Here we search for the share of B replaced by Ga that gives BN (P-6m2) a volume per atom of 12.690 Å³, with a tolerance of 0.100 Å³, by running r2SCAN+rVV10 calculations in VASP 6.6.1. Runs are available at 0, 33.3, 66.7, 83.3 and 100 % and at no other settings.

A first calculation at 33.3 % yields 10.093 Å³.
Since the value is too low and one run gives no direction, we probe at 83.3 %. This gives 12.399 Å³.
The last step went the right way but not far enough, so we go further, to 100 %. This gives 13.125 Å³.
None of the available settings gives a result within the tolerance. The target of 12.690 Å³ falls between the results for 83.3 % and 100 %, which are neighbours. The closest is 83.3 %, with 12.399 Å³. Linear interpolation between the two results suggests the target would be met at about 90 %.